Which of 14 crystals of three elements has a band gap of 1.4 eV, within 0.1 eV? The band gap is calculated with mBJ in VASP, one candidate at a time. All structures come from an earlier relaxation with PBE.

The mean atomic mass of each candidate is already known:

| candidate | mean atomic mass (u) |
|---|---|
| MgZnO2 (P-1) | 30.42 |
| LiGaS2 (R3m) | 35.20 |
| Si6GeSn (Amm2) | 44.98 |
| CuBiO2 (P3m1) | 76.13 |
| ScSbO4 (Cmmm) | 38.45 |
| TiSi2O6 (C2) | 22.23 |
| Ru2SiGe (P2_1) | 75.71 |
| CaZn3S4 (Amm2) | 45.56 |
| GaIn5As6 (Pm) | 91.11 |
| GaInSb2 (P-4m2) | 107.02 |
| NaBiO2 (C2/c) | 65.99 |
| Na2ZnO2 (P2_1/c) | 28.67 |
| GaAlSb2 (P-4m2) | 85.06 |
| CsBSe3 (P2_1/c) | 76.13 |

The search is guided by a trend seen in earlier results for crystals of three elements: where the mean atomic mass is higher, the band gap is mostly smaller. Starting with Si6GeSn, the result is 0.5 eV. This is too low, so the next candidate has a lower mean atomic mass: MgZnO2, at 30.42 u. It gives 3.8 eV. A linear estimate from the last two results points to a mean atomic mass of about 41.01 u. The closest remaining candidate is ScSbO4, at 38.45 u, which gives 3.0 eV. The search ends without a match. From the results so far and the rule that guided the search, the wanted crystal should have a mean atomic mass between 38.45 u and 44.98 u, yet no untried candidate falls in that range. The closest result was 0.5 eV, for Si6GeSn.